Pressure needed to reach a target minimum direct gap in HfMoO5 (C2)

Using PBEsol in GPAW 26.7.0, we determine at which pressure the minimum direct gap of HfMoO5 (C2) comes to 1.95 eV, within 0.01 eV. Calculations are available only at the following settings: 0, 2, 4 and 8 GPa.

The first run, at 0 GPa, gives 1.90 eV.

Run one used an extreme setting and fell short of the target. With only one direction left to try, 4 GPa came next and gave 1.95 eV.

The value is within the tolerance, which completes the search after two runs.